## Target work function in films that contain platinum

This search looks for a work function of 4.779 eV, within 0.020 eV, among 10 films that contain platinum. Each candidate is calculated in turn, using PBEsol in CP2K.

Earlier calculations give the mean nearest-neighbour distance of every candidate. The values are listed below.

| candidate | crystal structure | film | mean nearest-neighbour distance (Å) |
|---|---|---|---|
| PdPtSi2(010) | P2_1/m | 5.3 Å | 2.39 |
| TiPtSi2(010) | Pmn2_1 | 16.4 Å | 2.50 |
| KPtS6I(11-20) | P312 | 9.2 Å | 2.37 |
| PtIrGe2(010) | Pmn2_1 | 11.0 Å | 2.49 |
| Zn2PdPt(010) | Cmcm | 8.1 Å | 2.60 |
| PtTeSe(11-20) | P3m1 | 9.8 Å | 2.51 |
| NiPtSi2(010) | Pmc2_1 | 17.3 Å | 2.32 |
| PtSi(001) | Pnma | 11.8 Å | 2.41 |
| AlPt(110) | CsCl type | 10.8 Å | 2.59 |
| PtGe2(010) | Pnnm | 15.5 Å | 2.50 |

For films that contain platinum, earlier results link the two properties. Those with a larger mean nearest-neighbour distance mostly have a smaller work function. The next candidate is chosen on this basis.

The first candidate is PtIrGe2(010). Its work function comes out as 4.904 eV.

This is too high. So a crystal with a larger mean nearest-neighbour distance is next: PtTeSe(11-20), with 2.51 Å. It gives 4.769 eV.

This is the crystal the search looked for.